Among 13 gallium-doped crystals, we want one with a substitution energy of 3.94 eV, accepting a deviation of up to 0.20 eV. The candidates are run one by one with r2SCAN in VASP 6.6.1.

Earlier calculations already give the distance to the site's neighbours for every candidate. These values are collected here.

```
candidate   crystal structure                      defect  mean distance to neighbours (Å)
Si2SnN4                    Pm  Ga-doped, cell of 28 atoms                           1.8766
Al5Mo                  P6_322  Ga-doped, cell of 36 atoms                           2.7826
Mg2InAgTe4              I-42m  Ga-doped, cell of 32 atoms                           2.6528
Si2PbC3                  P3m1  Ga-doped, cell of 36 atoms                           2.0795
TiAlRu2               Heusler  Ga-doped, cell of 32 atoms                           2.6298
Ni2MoSi3                  R3m  Ga-doped, cell of 24 atoms                           2.3832
Zn3Si2GeN6               P31m  Ga-doped, cell of 36 atoms                           1.9773
PtIr7                    Cmmm  Ga-doped, cell of 32 atoms                           2.7179
SiPbC2                   P3m1  Ga-doped, cell of 36 atoms                           2.1222
InPt7                   Fm-3m  Ga-doped, cell of 64 atoms                           2.7714
Mg4SiSnO8               F-43m  Ga-doped, cell of 28 atoms                           2.0824
MgO                 rock salt  Ga-doped, cell of 32 atoms                           2.1853
SrYPb6                  Fm-3m  Ga-doped, cell of 32 atoms                           3.4104
```

For gallium-doped crystals, previous results suggest that the distance to the site's neighbours and the substitution energy tend to move in opposite directions: a larger distance to the site's neighbours mostly means a lower substitution energy. The search makes use of this.

For the first candidate, Ga-doped Ni2MoSi3, the result is -0.07 eV.

This falls short of the target. A candidate with a smaller distance to the site's neighbours is needed, and Ga-doped Si2SnN4, with a distance to the site's neighbours of 1.8766 Å, gives 3.95 eV.

This is within the tolerance, so this crystal is the one sought.